Finding the biaxial strain in the (001) plane at which AlP (zinc blende) reaches a target maximum zone-centre phonon frequency without LO shift

I looked for the biaxial strain in the (001) plane that brings the maximum zone-centre phonon frequency without LO shift of AlP (zinc blende) to 423 cm⁻¹, within 1 cm⁻¹, using PET-OMAD-S in UPET and trying one setting after another. I should add that I can only run the calculations at 0, +0.75, +1.5 and +2.25 % and at nothing in between.

The first run, at 0 %, gave 432 cm⁻¹. Since the starting run sat at the extreme end of the range and its result was already too high, the search could only move the other way. I tried +1.5 % next and got 426 cm⁻¹. The last two runs, joined by a straight line, point to about +2.25 %. I ran the nearest setting available, +2.25 %, which came out at 422 cm⁻¹. Since this lies within the tolerance, the search was complete after three runs.